# Searching crystals that contain tin for a target maximum zone-centre phonon frequency without LO shift

Looking among 9 crystals that contain tin for a maximum zone-centre phonon frequency without LO shift of 304 cm⁻¹ within 2 cm⁻¹. Maximum zone-centre phonon frequency without LO shift is calculated for one candidate at a time, with PET-OMat-S+D3(BJ) in UPET.

Earlier calculations give the bulk modulus of each candidate:

| candidate | structure | bulk modulus (GPa) |
|---|---|---|
| HgSnS3 | R-3 | 46 |
| Li2WSnO6 | R3 | 135 |
| Sn3SeS5 | R3 | 28 |
| Cd5SnSeS5 | Cm | 42 |
| TiSnS4 | Imma | 46 |
| GeSn3Se6S2 | P-3m1 | 29 |
| Pt3SnS8 | P-3m1 | 58 |
| HfSnSe3S | P3m1 | 39 |
| SnSe2 | CdI2 type | 36 |

In earlier results for crystals that contain tin, the maximum zone-centre phonon frequency without LO shift is mostly higher when the bulk modulus is higher. This is used to pick candidates.

The first candidate, Li2WSnO6, gives 844 cm⁻¹.

To bring the result down, SnSe2 was tried, having a lower bulk modulus of 36 GPa. It gives 247 cm⁻¹.

The result is too low, so TiSnS4 follows, its bulk modulus higher at 46 GPa. Result 356 cm⁻¹.

Linear estimate from the last two results: bulk modulus about 41 GPa. Closest remaining is Cd5SnSeS5, at 42 GPa, giving 304 cm⁻¹.

This crystal meets the target of 304 cm⁻¹ within tolerance. Search ends.